Among 10 crystals that contain gallium, a crystal is sought whose shortest interatomic distance lies within 0.03 Å of 1.88 Å. The shortest interatomic distance is obtained candidate by candidate from PBE calculations in the unnamed plane-wave code.

Each candidate's mean atomic mass, known beforehand, is given in the following table.

\begin{tabular}{lr}
\hline
candidate & mean atomic mass (u) \\
\hline
Ga2O3 (C2/m) & 37 \\
Ga2O3 (Cc) & 37 \\
GaP (zinc blende) & 50 \\
GaN (Pnma) & 42 \\
InGaZnO4 (R3m) & 45 \\
GaSb (rock salt) & 96 \\
GaN (CsCl type) & 42 \\
Ga2S3 (P-3m1) & 47 \\
GaN (wurtzite) & 42 \\
GaAs (rock salt) & 72 \\
\hline
\end{tabular}

Among crystals that contain gallium, earlier results indicate that a higher mean atomic mass mostly goes with a larger shortest interatomic distance. The selection of candidates is guided accordingly. The first candidate is InGaZnO4, whose shortest interatomic distance comes out as 1.94 Å. Since the value exceeds the target, the next candidate was chosen with a lower mean atomic mass. This is GaN (Pnma), at 42 u, and the result was 1.90 Å. The result matches the target of 1.88 Å, so this is the crystal that was looked for.